The question is at which biaxial strain in the (001) plane the in-plane stress of Ba2HfTiO6 (Amm2) reaches −7.3 GPa, within 0.6 GPa. I answered it with calculations using MACE-MPA-0+D3(BJ) in MACE. The available runs are at -2, -1, +1 and +2 %, and computing at any other setting was not possible.

I began at −1 % and got −3.3 GPa. So far the result is too high, and more stretching needs more tensile stress. That points to −2 %, and running it gave −6.9 GPa. With that, the target is met within tolerance and no further runs are needed.